We search 11 crystals of space group P4/mmm for a mean nearest-neighbour distance of 3.255 Å, within 0.040 Å. Candidates are calculated one by one with PET-OMAD-S in UPET. The mean atomic mass of every candidate is known in advance. It is listed below.

```
candidate  mean atomic mass (u)
Zr2PN                     56.86
CsCu4Se3                  78.00
MgZnAu6                  158.94
TiRh                      75.39
TiTaAl5Mo                 57.46
RbPbI2Br                 125.27
LaPdPb2                  164.93
La6MgGa                  115.94
K3I2Br                    75.17
SnPbTeS                  121.39
Sc2AlInN4                 35.97
```

In crystals of space group P4/mmm, a higher mean atomic mass tends to come with a larger mean nearest-neighbour distance. Earlier results show this, and it steers the next pick.

1. We start with Sc2AlInN4, which gives 2.103 Å.
2. That is too low. So we take a crystal with a higher mean atomic mass: MgZnAu6, at 158.94 u. It gives 2.843 Å.
3. The value is too low. Next comes LaPdPb2, whose mean atomic mass is higher, at 164.93 u. It gives 3.261 Å.

LaPdPb2 gives 3.261 Å, close enough to 3.255 Å. The search ends after three runs.